# Targeting a specified minimum direct gap in TiSiO4 (I4_1md) through control of biaxial strain in the (100) plane

At what biaxial strain in the (100) plane does TiSiO4 (I4_1md) attain a minimum direct gap of 1.368 eV, to within 0.006 eV? Calculations with LDA in SIESTA are used to answer this. Structural relaxation was carried out beforehand with a different method, PBE. Calculations are available only at the following settings: -1.5, -0.75, 0, +0.75 and +1.5 %.

Starting at 0 %, one obtains 1.398 eV. As the result exceeds the target and its dependence on the setting is not yet known, a second point is taken at −0.75 %, which gives 1.427 eV.

A linear estimate from the two latest runs gives approximately +0.78 %. The nearest available setting is +0.75 %, where the result is 1.366 eV. With this result inside the tolerance, the search is complete after three runs.